For LaAlO3 (cubic perovskite), we look for the share of La replaced by Y at which the band gap comes to 4.213 eV, allowing a deviation of 0.010 eV. Each run uses mBJ in VASP. Structural relaxation was not part of these runs: it had been done before with PBEsol. Calculations are available only at the following settings: 0, 25, 50, 75 and 100 %.

We begin at 50 % and obtain 4.162 eV. So far the value is below the target. A second point at 0 % gives 4.243 eV.

Next, a straight line through the two latest points suggests about 19 %. The nearest available choice, 25 %, yields 4.218 eV. With this result inside the tolerance, the search ends after three runs.

The table below lists every run described above, in the order in which it was made.

| share replaced (%) | band gap (eV) |
|---|---|
| 50 | 4.162 |
| 0 | 4.243 |
| 25 | 4.218 |